For NbRuO4 (Cmmm), the question was which biaxial strain in the (010) plane would bring the in-plane stress to 5.758 GPa, within 0.600 GPa. Runs with PET-MAD-S 1.6 in UPET were made to settle it. The available settings were -1, -0.5, +0.5 and +1 %, and no calculations were made between or beyond them.

The search started with a run at -1 %, which gave -6.137 GPa. The result so far was too low. Since more stretching needs more tensile stress, the next run used -0.5 %, which gave -2.968 GPa.

The linear estimate from the last two runs was about +0.88 %. The closest setting available was +1 %, and it gave 5.729 GPa. With the result inside the tolerance around the target of 5.758 GPa, the search finished after three runs.